This memo tracks a search over 10 crystals that contain silicon. Target volume per atom: 17.4 Å³, within 0.2 Å³. Runs use PBE in VASP 6.6.1, one crystal at a time.

The mean atomic mass of each candidate is already known:

```
candidate    structure  mean atomic mass (u)
Si2GeSnN4          I-4                  37.9
FeSi          P6_3/mmc                  42.0
NbMoSi           P-62m                  72.3
SiGe              P2/c                  50.4
TiNbSiGe          Pmmn                  60.4
ZrWSi2Ge2         Amm2                  79.4
LaFeReSi2         Imma                  87.4
Si2SbAs3O14         P3                  31.3
ZrNb3Si2C6        P3m1                  41.5
NdFeAgSi3        P-6m2                  65.4
```

In earlier results for crystals that contain silicon, mean atomic mass and volume per atom mostly rise together. A higher mean atomic mass points to a larger volume per atom. The next candidate is picked on that basis. NdFeAgSi3 is calculated first and gives 16.5 Å³. Too low, so we look for a higher mean atomic mass. ZrWSi2Ge2 has 79.4 u. It gives 15.9 Å³. ZrWSi2Ge2 went the wrong way. So the mean atomic mass is not all that counts. We go on. Since the result is too low, the next candidate has a higher mean atomic mass. We choose LaFeReSi2 (87.4 u) and obtain 17.4 Å³. This is the crystal in question, and the search is done.